**Looking for the share of Ga replaced by Al that gives GaN (wurtzite) the wanted mean nearest-neighbour distance**

This search looks for the share of Ga replaced by Al that brings the mean nearest-neighbour distance of GaN (wurtzite) to 1.913 Å (tolerance 0.002 Å). Calculations use PBE in VASP 6.6.1. The available settings are limited to 0, 33.3, 50, 83.3 and 100 %, and the answer must be sought among these.

The first run, at 83.3 %, gives 1.907 Å.

Too low so far. To see which direction helps, a second run at 50 %: 1.917 Å.

Neither 50 % nor 83.3 % gets within the tolerance of the target, although 1.913 Å lies between their results and the two settings are neighbours. The nearer one is 50 %, with 1.917 Å. A straight line through both results crosses 1.913 Å at about 63 %.